The search looks among 9 crystals that contain sulfur for one with a minimum direct gap of 3.043 eV, within 0.060 eV. Candidates are calculated one by one with PBE+D3(BJ) in ABINIT. Geometries were taken from a prior relaxation with PBEsol. The table lists the known mean atomic mass of every candidate.

\begin{tabular}{lrr}
\hline
candidate & structure & mean atomic mass (u) \\
\hline
ZnS & NiAs type & 49 \\
Cd3SeS2 & I-4m2 & 80 \\
ZnS & wurtzite & 49 \\
Cd2HgS3 & P3m1 & 87 \\
ZnS & R3m & 49 \\
Mg3SeS2 & I-4m2 & 36 \\
Cd4TeS3 & P-43m & 84 \\
MgCd5S6 & P3m1 & 65 \\
ZnS & P6\_3mc & 49 \\
\hline
\end{tabular}

Earlier results for crystals that contain sulfur show that those with a higher mean atomic mass mostly have a smaller minimum direct gap. This trend guided the choice of candidates.

First, Cd4TeS3 is calculated: 0.738 eV. With the value too low, the next candidate is Mg3SeS2, with a lower mean atomic mass (36 u). It yields 3.017 eV. The crystal matches the target of 3.043 eV. The search ends after two runs.